Goal: find the thickness of a film with (010) faces at which CoNiB2 (Amm2) has a surface energy of 3.248 J/m², give or take 0.006 J/m². Method: PBEsol in VASP 6.6.1. For this check, the available settings are 4.3, 5.7, 7.2 and 8.6 Å, so the answer has to come from one of those.

At 8.6 Å the result is 3.130 J/m². First run: an extreme setting, and the value is too low. There is nothing further out in that direction, so the search moves the other way. 5.7 Å gives 3.167 J/m².

Right direction, not far enough yet. Going on to 4.3 Å gives 3.252 J/m². Close enough to the target of 3.248 J/m². Done after three runs.